At which strain along [0001] under uniaxial stress does the uniaxial stress of WO3 (P6/mmm) reach -7.338 GPa, within 1.000 GPa? Calculations with PET-OMAD-S in UPET 0.3.1 answer this. The available runs use -1.6, -0.8, +0.8 and +1.6 %, and nothing lies in between.

Starting at +0.8 %, we find 4.294 GPa. So far the value is too high. We know that more stretching needs more tensile stress. This points to -0.8 % as the next setting, and it yields -4.715 GPa. A linear estimate gives about -1.27 %. Since -1.6 % is the nearest available setting, we run it and get -9.836 GPa. Neither -1.6 % nor -0.8 % reaches the target within the tolerance, although their results lie on either side of -7.338 GPa, and no setting exists between them. The search therefore reports -1.6 %, the closer of the two, with -9.836 GPa. Connecting the two results by a straight line gives about -1.21 % for the target.

The table below lists every run described above, in the order in which we make them.

| strain (%) | uniaxial stress (GPa) |
|---|---|
| 0.8 | 4.294 |
| -0.8 | -4.715 |
| -1.6 | -9.836 |